The search described here concerns the biaxial strain in the (010) plane at which the minimum direct gap of Ge2SeS (Pmn2_1) attains 0.960 eV, allowing a deviation of 0.010 eV. It relies on calculations with rev-vdW-DF2, run in VASP 6.6.1. For this purpose, computations are limited to the values -1.6, -0.8, 0, +0.8 and +1.6 %.

The starting point is 0 %, which gives 1.074 eV. As the value is too high and the direction of change is not yet known, a second run at −1.6 % is performed, with a result of 0.876 eV. A straight line through the last two runs reaches the target at about −0.92 %. The nearest available setting is −0.8 %, which gives 0.965 eV. This agrees with the target within the tolerance, so no further calculation is required.